## Biaxial strain in the (0001) plane required for a target density of BAs (wurtzite)

At which biaxial strain in the (0001) plane does the density of BAs (wurtzite) reach 5.02 g/cm³, within 0.02 g/cm³? Calculations with PBE in VASP 6.6.1 answer this. The choice of setting is restricted to -2, -1, 0, +1 and +2 %.

The search begins at -1 %, giving 5.20 g/cm³.

The value so far is too high. Since stretching a crystal usually lowers its density, the next setting is +1 %, which gives 5.01 g/cm³.

The result is within the tolerance, so the search stops here, after two runs.

Exactly 5.02 g/cm³ lies at about +0.89 %, by interpolation between runs.